For CoPtO2 (R-3m), the thickness of a film with (11-20) faces that gives a mean nearest-neighbour distance of 1.8655 Å within 0.0010 Å is determined with PBEsol, using Quantum ESPRESSO. Runs are restricted to 4.2, 5.6, 7 and 8.4 Å.

A value of 1.8750 Å results from the initial run at 5.6 Å. This is too high, and one run does not show which way to go, so a second run is made at 4.2 Å. It gives 1.8650 Å. The tolerance is met, and the search is concluded after two runs.